Pressure needed for a chosen volume per atom in Mn3AlC (Pm-3m)

The volume per atom of Mn3AlC (Pm-3m) should come to 10.988 Å³, give or take 0.020 Å³. We vary the pressure and compute the volume per atom with RPBE in VASP. The search is limited to 0, 2.5, 5 and 10 GPa. Runs at other settings are not possible.

We start at 10 GPa. The result is 10.745 Å³. The value so far is too low. Since pressure lowers the volume per atom, the next setting is 2.5 GPa. It gives 11.103 Å³.

From the last two runs, a straight line hits the target at roughly 4.9 GPa. At 5 GPa, the closest setting, the result is 10.976 Å³. That matches 10.988 Å³ within the tolerance, and the search is done.